**GeSn (zinc blende): the biaxial strain in the (001) plane that gives a chosen bulk modulus**

At which biaxial strain in the (001) plane does the bulk modulus of GeSn (zinc blende) come to 55.55 GPa? The tolerance is 0.40 GPa. Runs are done with PBEsol in Quantum ESPRESSO. Calculations can be done for -1.6, -0.8, 0, +0.8 and +1.6 % and for no other settings.

Starting point: 0 %. Result: 53.03 GPa. This is too low. One run does not show which way to go, so a second run is made at −0.8 %. It gives 55.32 GPa. This is close enough. The search is complete after two runs.